Which biaxial strain in the (001) plane gives SrTiO3 (cubic perovskite) a minimum direct gap of 3.52 eV, within 0.01 eV? This is found by calculation, with HSE06 in the unnamed code. Geometries come from an earlier relaxation with PBEsol. The available settings are 0, +1.5, +3 and +4.5 %, and no others.

At 0 %, the first calculation gives 3.72 eV. Since the first run sat at the edge of the available settings and its value was too high, the remaining settings all lie on one side. Of these, +3 % is tried next and gives 3.58 eV.

Drawing a straight line through the last two results puts the target near +4.3 %. At +4.5 %, the nearest available, the value is 3.52 eV. This lies close enough to the target of 3.52 eV, and the search stops after three runs.